The question is which of 13 films that contain zinc has an ionisation energy of 6.00 eV, within 0.09 eV. It is answered by calculating the ionisation energy of the candidates one by one, with LDA in SIESTA.

The band gap of each candidate is known from earlier calculations and is listed in the following table.

| candidate | crystal structure | film | band gap (eV) |
|---|---|---|---|
| SrZnTe2(110) | – | 9 Å, Zn at the surface | 0.2 |
| Zn3Hg2F10(001) | – | 8 Å, Hg at the surface | 2.5 |
| MgZnSeS(11-20) | P3m1 | 8.1 Å | 2.8 |
| ZnSiSb2(11-20) | P3m1 | 4.3 Å | 0.8 |
| Mg2Zn3F10(001) | – | 8 Å, Mg at the surface | 4.4 |
| Zn3Cd2F10(001) | – | 8 Å, Cd at the surface | 3.0 |
| ZnF2(001) | rutile | 7.8 Å | 3.9 |
| Zn2CdSe3(11-20) | P3m1 | 6.1 Å | 2.0 |
| ZnSnN2(11-20) | R3m | 3.4 Å | 1.2 |
| ZnSnSb2(11-20) | R3m | 4.4 Å | 0.5 |
| CaZn2Sb2(11-20) | P-3m1 | 4.4 Å | 1.5 |
| Mg2ZnCdO4(001) | – | 12 Å, Cd at the surface | 0.6 |
| Zn2SeS(11-20) | R3m | 7.9 Å | 2.5 |

Among films that contain zinc, a larger band gap has mostly been found together with a higher ionisation energy in earlier results. The search is guided by this rule.

First, Mg2ZnCdO4(001) is calculated, and a value of 4.76 eV is found.

A larger band gap should bring the value up, so Zn3Hg2F10(001) is chosen, with 2.5 eV. Its result is 6.50 eV.

From the last two results, a straight line suggests a band gap of about 2.0 eV. The candidate closest to this is Zn2CdSe3(11-20), with 2.0 eV, and a value of 5.93 eV is found.

Zn2CdSe3(11-20) meets the target with 5.93 eV, after three runs.